The question is which of 12 crystals that contain gold has a shear modulus of 42.22 GPa, within 0.50 GPa. We calculate the shear modulus one candidate at a time with EAM in LAMMPS 22 Jul 2025. Here is the volume per atom of each candidate, taken from earlier calculations:

```
candidate          volume per atom (Å³)
Ni3Au2 (R-3m)                     13.72
AgAuPd2 (C2/m)                    15.73
Ni2AuPd (I-4m2)                   13.61
Ti6AgAu (Fm-3m)                   18.02
AuPd4 (R-3m)                      15.18
Ni3Au (R-3m)                      12.75
Ag6Au (R-3)                       16.96
Au4Pd (C2/m)                      16.52
Ni2Au (C2/m)                      13.13
Fe2Co3Au3 (P-4m2)                 13.40
TiAu4Pt4 (Cm)                     16.14
Ag2Au2Pt (P2/c)                   16.31
```

Earlier work on crystals that contain gold gives a useful rule of thumb: larger volume per atom, mostly lower shear modulus. That is what steers the next pick.

We start with AgAuPd2. Its shear modulus is 38.94 GPa. The result is below target, so a smaller volume per atom is called for. AuPd4 has 15.18 Å³ and comes out at 42.43 GPa. This crystal fits the requirement, which wraps up the search after two runs.